We looked among 11 crystals that contain thallium for one whose Young's modulus came to 13.70 GPa, within 2.00 GPa, calculating one candidate after another with PET-MAD-S 1.6 in UPET.

Earlier calculations had already given the formation energy of each candidate, as listed below.

```
candidate	structure	formation energy (eV/atom)
InTlN2	P3m1	0.359
Tl2BC2	I4/mmm	1.118
In3TlAs3P	Amm2	-0.258
La2MgTlAg4	P4/mmm	-0.272
CsTiTlF6	P3m1	-3.302
TlAgSe2	I-42d	-0.256
Ga2Tl2SeS3	Pm	-0.450
TlBr	rock salt	-1.082
CsTlF2	P4/mmm	-2.340
Mg10InTl	C2	-0.045
Mg10GaTl	C2	-0.022
```

Among crystals that contain thallium, a higher formation energy had mostly gone together with a higher Young's modulus in earlier results. The search made use of this.

First came Mg10InTl, and its Young's modulus turned out to be 47.52 GPa. The value was too high, pointing to a lower formation energy. The next candidate, TlBr with -1.082 eV/atom, gave 14.03 GPa. This crystal met the target, and the search ended there.